The task: find the pressure at which HfB2 (P6/mmm) has a lattice parameter a of 3.1254 Å, to within 0.0020 Å. We compute with PBE in VASP 6.6.1. The set of possible settings consists of 0, 2.5, 5, 7.5 and 10 GPa and nothing in between.

The search begins at 0 GPa, which gives 3.1437 Å.

We know that pressure usually shortens the lattice parameters. With the current value too high, this points to 5 GPa, which yields 3.1253 Å.

The result meets the target 3.1254 Å within the tolerance, and we stop here after two runs.

An interpolation between the runs gives about 4.97 GPa for exactly 3.1254 Å.